At which share of Sn replaced by Fe does the density of states near the Fermi level of Sn (diamond) come to 0.195 states/eV per atom, within 0.010 states/eV per atom? I tried to answer this with HSEsol calculations in the unnamed code. I could only run the calculations at 0, 3.12, 6.25 and 12.5 %, so the answer has to come from those settings.

My first run, at 12.5 %, gives 0.294 states/eV per atom. At the edge of the available range, the first setting gives a value above the target. The search is thus restricted to one side. Setting 3.12 % is tried next and yields 0.131 states/eV per atom. Fitting a straight line to the last two runs points to about 6.8 %. The nearest setting, 6.25 %, gives 0.190 states/eV per atom. This falls within the tolerance, and I stopped there.